This section records a search among 16 crystals that contain carbon for one with a mean nearest-neighbour distance of 2.03 Å, within 0.01 Å. Each candidate was calculated in turn with PET-OMat-S in UPET 0.3.1. For all candidates, the mean atomic mass was known beforehand. It is listed here.

\begin{tabular}{lrr}
\hline
candidate & structure & mean atomic mass (u) \\
\hline
VSi5SnC5 & Cm & 30.84 \\
Si4Ge3SnC8 & R3m & 34.06 \\
HfCrC2 & P4/mmm & 63.63 \\
Si5Sn2C3 & Cm & 41.39 \\
Ni3C & P6\_322 & 47.02 \\
Al4C3 & R-3m & 20.57 \\
TiTa3C4 & Pm-3m & 79.85 \\
NiC & Cmcm & 35.35 \\
Ta2W4CN5 & Cm & 98.28 \\
HfWC & P3m1 & 124.78 \\
InCo3C & Pm-3m & 60.73 \\
Nb4CrCN4 & R3m & 49.17 \\
Ti3WC4 & R-3m & 46.94 \\
TiTaNb2C4 & P2/m & 57.83 \\
HfTiCN & C2/m & 63.09 \\
TaWC2 & P3m1 & 97.20 \\
\hline
\end{tabular}

I relied on a trend seen in earlier results for crystals that contain carbon: where the mean atomic mass is higher, the mean nearest-neighbour distance is mostly larger as well.

The first candidate is HfWC, and its mean nearest-neighbour distance comes out as 2.19 Å. The result lies above the target, so the next candidate was TaWC2, with a lower mean atomic mass of 97.20 u. Its result is 2.03 Å. I therefore take this crystal as the answer to the search, after two runs in total.